**Matching a target ionisation energy within films that contain silicon**

The task is to find, among 11 films that contain silicon, one with an ionisation energy of 7.13 eV ± 0.20 eV. The candidates are calculated one after another with HSE06@PBE in GPAW. The structures were not relaxed with the method used here but were obtained earlier with PBEsol. The band gap of each candidate is known from earlier calculations and is listed below.

```
candidate,crystal structure,film,band gap (eV)
SiO2(100),rutile,12.6 Å,6.679
In2Si2O7(110),C2/m,15.6 Å,4.199
Si2CN4(010),P2_1/m,6.9 Å,2.173
HfSiO4(110),I4_1/amd,4.7 Å,5.787
Si4Br(111),–,"13 Å, H-capped, Br at the surface",1.472
Si3Sn(11-20),R3m,"4.0 Å, H-capped",2.721
Si5Ge(100),I-4m2,"7.7 Å, H-capped",1.878
Si3GeO8(001),Immm,9.1 Å,4.094
Zn5Si5Te2C5S3(11-20),–,"8 Å, Te at the surface",1.459
SiC(11-20),wurtzite,"4.6 Å, H-capped",4.699
Si5Se2O8(001),–,"9 Å, Se at the surface",3.532
```

The choice is guided by a trend seen in earlier results for films that contain silicon: where the band gap is larger, the ionisation energy is mostly higher. The search begins with SiO2(100), and the result is 9.96 eV. A candidate with a smaller band gap should bring the value down. The next one is Si3GeO8(001), whose band gap is 4.094 eV, and it gives 8.83 eV. The result is above the target. The next candidate should have a smaller band gap, and Si3Sn(11-20) (band gap 2.721 eV) gives 5.43 eV. From a linear estimate, the target corresponds to a band gap of roughly 3.408 eV. We therefore calculate Si5Se2O8(001), whose band gap of 3.532 eV is nearest to this, and obtain 7.19 eV. This matches the target of 7.13 eV within the tolerance. The crystal sought has been found.